The aim here is to find the biaxial strain in its plane at which PtTe2 (single layer) has a film height of 2.858 Å, give or take 0.008 Å, using calculations with optB88-vdW in CP2K. Only certain settings are open to the calculations here, namely 0, +1, +2 and +4 %.

Starting at 0 %, we obtain 2.877 Å. The search began at an extreme setting, and the result came out too high. That leaves settings on one side only. Trying +2 % next gives 2.799 Å. Because the target falls between the results for 0 % and +2 %, the next setting is +1 %, which lies between them. It gives 2.838 Å. The search ends without a match. The target of 2.858 Å lies between the results for 0 % and +1 %, which are neighbouring settings, but neither comes within the tolerance. The closer of the two is 0 %, at 2.877 Å, and a straight line between the two results would reach the target at about +0.5 %.